Finding the right share of Zr replaced by Nb for the Young's modulus of ZrB2 (P6/mmm)

Our aim was to tune the share of Zr replaced by Nb until the Young's modulus of ZrB2 (P6/mmm) came within 1 GPa of 552 GPa. All runs were done in VASP with PBEsol. The runs were limited to 0, 33.3, 66.7 and 100 %, so no other settings were available to us.

The first run, at 66.7 %, gives 534 GPa. The result is too low. With only one point the direction is unclear, so we checked 0 % as well: 551 GPa. That is within the tolerance, so the search stops here.